We search 9 iodine-doped crystals that contain selenium for a substitution energy of 1.670 eV, within 0.050 eV. Each candidate is calculated in turn with PBEsol in VASP 6.6.1.

The following table lists the distance to the site's neighbours of the candidates. All values come from earlier calculations.

```
candidate     crystal structure                            defect  mean distance to neighbours (Å)
Cu3AsSe4                  I-42m         I-doped, cell of 32 atoms                             2.71
Na3AsSe3                  P2_13         I-doped, cell of 28 atoms                             3.03
Bi2Sb2Te3Se3                  –  I-doped, sheet, cell of 20 atoms                             3.29
SbAs3Te5Se                   P1         I-doped, cell of 30 atoms                             3.14
ZnCdSeS                    P3m1         I-doped, cell of 36 atoms                             2.90
PdSeS                    P2_1/c         I-doped, cell of 24 atoms                             2.76
Pb3SeS2                  I4/mmm         I-doped, cell of 30 atoms                             3.27
Al2Se3                       Cc         I-doped, cell of 30 atoms                             2.65
MgHgTeSe                    R3m         I-doped, cell of 32 atoms                             3.05
```

Earlier results for iodine-doped crystals that contain selenium show that those with a larger distance to the site's neighbours mostly have a lower substitution energy. This guides the choice of candidate.

For I-doped PdSeS, the first candidate, the substitution energy is 0.774 eV. This lies below the target. We therefore try I-doped Al2Se3, whose distance to the site's neighbours is smaller, at 2.65 Å. Its result is 1.657 eV. This is the crystal that was sought.